Matching a target estimated Vickers hardness within a set of crystals of two elements

Using PBEsol in VASP 6.6.1, we went through 16 crystals of two elements one candidate at a time, looking for one with an estimated Vickers hardness of 8.8 GPa, within 0.6 GPa. The following table collects the bulk modulus for each candidate, as obtained in earlier calculations.

| candidate | bulk modulus (GPa) |
|---|---|
| SnC (zinc blende) | 134 |
| SiC5 (P-3m1) | 322 |
| Si11Ge (P3m1) | 92 |
| Si2Ge (P3m1) | 86 |
| SiSn (zinc blende) | 61 |
| Si2C (I-4m2) | 156 |
| Si7Sn (P3m1) | 82 |
| SiGe3 (P-4m2) | 74 |
| AlAs (P4_2/mnm) | 66 |
| Sn3N4 (I-43d) | 76 |
| Si11Sn (P3m1) | 86 |
| SiSn (I2_12_12_1) | 62 |
| SiGe5 (P-3m1) | 73 |
| BAs (zinc blende) | 141 |
| GeSn (P-3m1) | 49 |
| SiSn3 (P-4m2) | 49 |

For crystals of two elements, earlier results indicate that the estimated Vickers hardness is mostly higher where the bulk modulus is higher. We rely on this when choosing candidates. Calculating SiSn (I2_12_12_1) first, we find an estimated Vickers hardness of 5.6 GPa. This is too low, so we turn to a crystal with a higher bulk modulus: Si7Sn, whose bulk modulus is 82 GPa. It gives 6.9 GPa. A straight line through the last two results puts the target at a bulk modulus of about 111 GPa. Of the candidates left, Si11Ge comes nearest, with 92 GPa, and it gives 9.0 GPa. The result falls within the tolerance, so this is the crystal the search was after.